Using PET-OMat-S in UPET, the strain along [110] under uniaxial stress is varied until the mean nearest-neighbour distance of Ba2MnNiO6 (P4/mmm) lies within 0.0004 Å of 2.1412 Å. Runs are possible at -1, -0.5, 0, +0.5 and +1 % only, so the answer has to be one of these settings.

With the setting at 0 %, the first result is 2.1392 Å. With the value too low, the choice of the next setting follows from the fact that stretching a crystal usually moves its atoms apart. It is +1 %, with a result of 2.1413 Å. That result lies close enough to 2.1412 Å, so no further run is needed.